Which of the 14 crystals that contain scandium has an effective electron mass of 0.341 mₑ? A result within 0.040 mₑ is accepted, and the effective electron mass is obtained for each candidate separately from PBE calculations in GPAW. The following values of the band gap are available from earlier calculations.

```
candidate,structure,band gap (eV)
YScGaN3,P3m1,0.86
LuMgScO4,I4mm,2.65
ScInF6,P-3m1,3.83
ScTaPb2O6,Fm-3m,2.57
Sc2Si2O7,C2/m,4.32
YScAlN3,P3m1,0.40
Sc3C2I,P-3m1,0.30
Sc4InN5,I4/m,1.01
Sc3BiO6,R3,3.08
ScAl2BP4,P3m1,0.83
LaScAlBiO6,R3,2.43
YSc2InN4,I-4m2,0.82
LaYSc2O6,R32,3.98
Sr2ScTaO6,Fm-3m,3.16
```

Earlier results for crystals that contain scandium show a tendency for a larger band gap to go with a larger effective electron mass, and this tendency guides the search.

LuMgScO4 is calculated first. The result is 0.810 mₑ.

Since the result exceeds the target, the next candidate should have a smaller band gap. Sc4InN5 is chosen (1.01 eV), and 0.573 mₑ is obtained.

This is too high, so a crystal with a smaller band gap is taken next: YScAlN3, whose band gap is 0.40 eV. It gives 0.292 mₑ.

This is too low, so a crystal with a larger band gap is taken next: YSc2InN4, whose band gap is 0.82 eV. It gives 0.316 mₑ.

Since the target of 0.341 mₑ is met within the tolerance, this crystal is taken as the answer.